We search for the biaxial strain in the (100) plane that brings the mean nearest-neighbour distance of NiPd2MoGe2 (P-4m2) to 2.480 Å within 0.002 Å, using MACE-MPA-0 in MACE. The setup permits calculations at -2.4, -1.6, -0.8 and 0 % and at no other settings.

The first run, at 0 %, gives 2.502 Å. The current result is too high, and stretching a crystal usually moves its atoms apart. The search therefore tries -1.6 % next and obtains 2.480 Å. That result meets the tolerance, and the search ends after two runs.